The aim is to find the pressure at which GaInN2 (R-3m) has a lattice parameter c of 15.2492 Å (tolerance 0.0200 Å). Calculations were run with PBEsol in the unnamed plane-wave code. The available settings are limited to 0, 4, 8 and 16 GPa.

Run 1 is at 0 GPa and gives 15.4422 Å. The current value is too high, and pressure usually shortens the lattice parameters. The search therefore continued with 4 GPa, which produced 15.3468 Å. From a linear estimate the target should lie at roughly 8.1 GPa. The run is made at 8 GPa, the closest available setting, and returns 15.2596 Å. This is within the tolerance of the target, so the search ends here.